Which of 11 crystals that contain nitrogen has a band gap of 0.408 eV, within 0.100 eV? The band gap is calculated with revTPSS in VASP, one candidate at a time. Geometries come from an earlier relaxation with LDA. Each candidate's mean atomic mass is known in advance and listed below.

```
candidate           mean atomic mass (u)
Ta2NbW5C2N6 (I4mm)                    93
Zr3Si3N8 (R3)                         34
ScAlN2 (Cm)                           25
SiC2N4 (Pm)                           15
ScGaN2 (Cm)                           36
Sc3AuN (Pm-3m)                        69
TaNbN2 (Cm)                           75
SiGeSn2N4 (Pmc2_1)                    49
Ge2SiN4 (Pm)                          33
TaNbW2CN3 (P4mm)                      87
Ga4AsN3 (Pmm2)                        49
```

Among crystals that contain nitrogen, earlier results show that a higher mean atomic mass mostly goes with a smaller band gap, and the choice follows this. A first calculation, for Zr3Si3N8, returns 2.563 eV. That is too high, so a crystal with a higher mean atomic mass is next: TaNbW2CN3, whose mean atomic mass is 87 u. It gives 0.000 eV. From the last two results, a straight line points to a mean atomic mass near 79 u. Running TaNbN2, at 75 u, gives 0.000 eV. Too low. Turning to a lower mean atomic mass, the next candidate is SiGeSn2N4 (49 u), which gives 0.467 eV. This is the crystal that was looked for. It meets 0.408 eV, and the search needed four runs.